Finding the biaxial strain in the (001) plane that gives Cu2ZnSnS4 (I-4) a chosen density

I tried to determine the biaxial strain in the (001) plane at which Cu2ZnSnS4 (I-4) reaches a density of 4.452 g/cm³, allowing a deviation of 0.005 g/cm³. All runs were done with MACE-MPA-0 in MACE 0.3.16. The settings available to me were -1.6, -0.8, 0, +0.8 and +1.6 %, and no others.

My first run, at -1.6 %, gave 4.523 g/cm³.

Because stretching a crystal usually lowers its density, and my value was too high, I tried -0.8 % next and obtained 4.497 g/cm³.

A straight line through the last two runs reaches the target at about +0.58 %. The nearest setting I could use was +0.8 %, and it gave 4.450 g/cm³.

The result is within the tolerance, which ended the search after three runs.

For reference, the table gives each of these runs in the sequence I ran them.

```
strain (%)  density (g/cm³)
-1.6                  4.523
-0.8                  4.497
0.8                   4.450
```